The search looks among 15 crystals that contain gallium for one with a band gap of 2.43 eV, within 0.09 eV. Each candidate is calculated in turn with PBE in VASP. The table lists the candidates with their known mean atomic mass.

```
candidate   structure  mean atomic mass (u)
GaInAsN          Pmm2                 68.37
GaTlCu2S4         I-4                 66.18
YGa5N6           C2/m                 43.46
AlGa3InSb5        R3m                 95.98
GaIn2BiSe6         R3                 98.22
Al5Ga2InN8      P-42m                 31.33
AlGaS3            R3c                 38.58
ScGaO3             Cm                 32.54
AlGa2N3         P-3m1                 34.74
GaIn3Te4         I422                115.57
SrZrGa2Pb2       Amm2                122.11
Ga3BiO7           R3m                 48.19
La3GaBr3        Pm-3m                103.74
Zn6GaBi          R-3m                 83.87
GaBiO3         I4/mcm                 65.34
```

Earlier results for crystals that contain gallium show that those with a higher mean atomic mass mostly have a smaller band gap. This trend guided the choice of candidates.

1. First, Ga3BiO7 is tried. It gives a band gap of 0.44 eV.
2. The value is too low. The search moves to a lower mean atomic mass. Al5Ga2InN8, with 31.33 u, gives 2.37 eV.

This crystal is the one sought. The search needed two runs in total.